### Search for a prescribed band gap among crystals of three elements

This search identifies, among 12 crystals of three elements, a crystal whose band gap equals 5.2 eV within 0.1 eV, calculating one candidate at a time (B1WC, VASP).

Earlier calculations give the mean nearest-neighbour distance of each candidate:

```json
[
  {"candidate": "MgZrN2", "structure": "R-3m", "mean nearest-neighbour distance (Å)": 2.223},
  {"candidate": "HfZnN2", "structure": "P3m1", "mean nearest-neighbour distance (Å)": 2.016},
  {"candidate": "MgTiO3", "structure": "R-3", "mean nearest-neighbour distance (Å)": 1.893},
  {"candidate": "ZnSnO3", "structure": "R3c", "mean nearest-neighbour distance (Å)": 1.998},
  {"candidate": "ZnCd5O6", "structure": "P31m", "mean nearest-neighbour distance (Å)": 2.090},
  {"candidate": "InCuSe2", "structure": "I-42d", "mean nearest-neighbour distance (Å)": 2.455},
  {"candidate": "Zn2CdO3", "structure": "Cmc2_1", "mean nearest-neighbour distance (Å)": 1.999},
  {"candidate": "AlAgSe2", "structure": "I-42d", "mean nearest-neighbour distance (Å)": 2.446},
  {"candidate": "HgCdTe2", "structure": "P3m1", "mean nearest-neighbour distance (Å)": 2.804},
  {"candidate": "Sn2TeS3", "structure": "R-3m", "mean nearest-neighbour distance (Å)": 2.621},
  {"candidate": "MnCdTe2", "structure": "P-4m2", "mean nearest-neighbour distance (Å)": 2.746},
  {"candidate": "Sn2SeS3", "structure": "R-3m", "mean nearest-neighbour distance (Å)": 2.579}
]
```

Guided by earlier results, in which crystals of three elements with a larger mean nearest-neighbour distance mostly show a smaller band gap, the search proceeds accordingly.

First, HgCdTe2 is calculated: 0.7 eV.

To raise the result, the next candidate has a smaller mean nearest-neighbour distance: MgTiO3 at 1.893 Å, yielding 5.2 eV.

This crystal fulfils the requirement, and the search is complete after two runs.